Selecting one of the crystals that contain germanium by its Young's modulus

To find which of 13 crystals that contain germanium has a Young's modulus of 180.63 GPa within 6.00 GPa, candidates are calculated one at a time with PET-OMat-S in UPET.

The following values of volume per atom come from earlier calculations on the candidates.

<table>
<tr><th>candidate</th><th>structure</th><th>volume per atom (Å³)</th></tr>
<tr><td>Ta2Co4Si3Ge</td><td>Amm2</td><td>13.1</td></tr>
<tr><td>Co2Si3Ge</td><td>Pn-3m</td><td>13.5</td></tr>
<tr><td>Ti2SiGe</td><td>C2/m</td><td>15.5</td></tr>
<tr><td>CaMgGe</td><td>half-Heusler</td><td>26.2</td></tr>
<tr><td>SiGeSnN4</td><td>P2_1/m</td><td>13.3</td></tr>
<tr><td>FePtSiGe</td><td>P2_1</td><td>13.8</td></tr>
<tr><td>Nb2MoSi5Ge</td><td>Cm</td><td>14.7</td></tr>
<tr><td>CuGeP2</td><td>I-42d</td><td>19.1</td></tr>
<tr><td>Si11Ge</td><td>R3</td><td>20.6</td></tr>
<tr><td>CoNiGe4</td><td>R-3m</td><td>15.3</td></tr>
<tr><td>CrGeTe2</td><td>Pnnm</td><td>25.9</td></tr>
<tr><td>NiPtGe</td><td>Pmn2_1</td><td>14.4</td></tr>
<tr><td>CaSc2GeO6</td><td>Fm-3m</td><td>13.6</td></tr>
</table>

Among crystals that contain germanium, a larger volume per atom has mostly gone with a lower Young's modulus in earlier results, and the search uses this as a guide.

First, FePtSiGe is calculated. Its Young's modulus is 132.14 GPa. The result is below the target. The next candidate, Ta2Co4Si3Ge, has a smaller volume per atom of 13.1 Å³ and gives 211.08 GPa. To bring the value down, a crystal with a larger volume per atom is chosen: CaSc2GeO6, at 13.6 Å³. It gives 91.89 GPa. That is too low, so a crystal with a smaller volume per atom comes next: SiGeSnN4, whose volume per atom is 13.3 Å³. It gives 184.59 GPa. With this result the target is met, and the search among the crystals is complete.